To find which of 11 crystals of space group Pbam came to a maximum atomic spin moment of 0.9 μB, within 0.1 μB, candidates were calculated singly in VASP with PBE.

The following table lists the volume per atom of every candidate, as obtained in earlier calculations.

```
candidate,volume per atom (Å³)
Ca5Fe2Sb6,28.83
Fe5Sn2As,14.41
ScCrB4,8.96
Lu5In4Fe2,22.46
CoRh4Pb2P,16.36
Sc5In4Co2,19.96
Sc2Fe5C4,9.56
Sc5In4Ni2,20.07
Lu5Cr2Al2In2,22.37
Lu5In4Ni2,22.24
Ca5Mn2Sb6,29.41
```

Earlier results for crystals of space group Pbam showed that those with a larger volume per atom mostly had a larger maximum atomic spin moment, and this guided the choice of candidates. The first candidate was CoRh4Pb2P, whose maximum atomic spin moment came out as 1.1 μB. A candidate with a smaller volume per atom was needed because the result was too high. Fe5Sn2As, with 14.41 Å³, gave 2.4 μB. Contrary to the rule of thumb, Fe5Sn2As gave a value further from the target. The volume per atom alone did not decide the outcome. A candidate with a smaller volume per atom was needed because the result was too high. ScCrB4, with 8.96 Å³, gave 0.9 μB. This was the crystal sought, and the search ended after three runs.